**Determination of the pressure at which ZnSe (wurtzite) attains a specified density**

The pressure at which the density of ZnSe (wurtzite) reaches 5.45 g/cm³, within 0.02 g/cm³, is sought. It is determined by calculations with PET-OMAD-S in UPET. No settings other than 0, 1, 2, 3 and 4 GPa are available for runs.

The initial run is carried out at 0 GPa and gives 5.36 g/cm³. A value that is too low has been obtained up to this point. Given that pressure raises the density, the next run is made at 2 GPa. The result is 5.52 g/cm³. From a straight line through the two latest points, the target is expected at about 1.1 GPa. A run at 1 GPa, the nearest possible setting, gives 5.44 g/cm³. The result agrees with the target, 5.45 g/cm³, to within the tolerance. The search is therefore stopped.